**A target net spin moment per atom among crystals that contain chromium**

Here there are 8 crystals that contain chromium, and the goal is the one whose net spin moment per atom comes to 0.291 μB, within 0.060 μB. Each candidate is calculated separately with PBE, using VASP.

Here is the mean nearest-neighbour distance for each candidate, taken from earlier calculations:

```
candidate,mean nearest-neighbour distance (Å)
VCrAs2 (P-3m1),2.520
K2NaCrF6 (Fm-3m),2.175
MnCr2S4 (spinel),2.394
Cr2CoPb (Heusler),2.743
CrCo3 (R-3m),2.485
CrCoO3 (R32),1.938
ZrCrRu2 (P4/mmm),2.681
CrO2 (P4_2nm),1.884
```

For crystals that contain chromium, earlier results show that the mean nearest-neighbour distance and the net spin moment per atom mostly rise together, with a larger mean nearest-neighbour distance going along with a larger net spin moment per atom, and that guides the search.

1. Beginning with Cr2CoPb, we get a net spin moment per atom of 1.918 μB.
2. The result is too high, so a crystal with a smaller mean nearest-neighbour distance comes next: CrCoO3, with a mean nearest-neighbour distance of 1.938 Å. It gives 0.000 μB.
3. Since that is too low, K2NaCrF6, with a larger mean nearest-neighbour distance of 2.175 Å, is next. Result: 0.300 μB.

That matches the target of 0.291 μB, so this is the crystal the search was after.